## Crystals that contain zirconium screened for a target density

Task: among 12 crystals that contain zirconium, find one with a density of 9.35 g/cm³ ± 0.20 g/cm³. Candidates are calculated one by one with r2SCAN in the unnamed code. Candidates and their mean atomic masses, known in advance:

```
candidate          structure  mean atomic mass (u)
Mg2ZrHfO6             P4/mmm                    41
Zr2HfTiSe8             P-4m2                    87
ZrTiCo2P2              P-4m2                    53
Zr3HfCN3               Pm-3m                    63
Zr5HfAl2N2              Amm2                    72
ZrTi2VSi4               Pmm2                    44
ZrTa2Nb2N5            I4/mmm                    71
PbZrO3      cubic perovskite                    69
ZrTaCo4Si4              Cmmm                    62
Zr3Au                  Pm-3n                   118
Zr3Ta2MoC6              P3m1                    67
ZrVW2N2                 Amm2                    90
```

Earlier results for crystals that contain zirconium show that those with a higher mean atomic mass mostly have a higher density. This trend, which holds for crystals that contain zirconium, was used to guide the choice.

Starting with Zr2HfTiSe8, a density of 6.15 g/cm³ is obtained.

This is too low, so a crystal with a higher mean atomic mass is taken next: Zr3Au, with 118 u. It gives 9.35 g/cm³.

This matches the target within the tolerance, and the search ends with this crystal.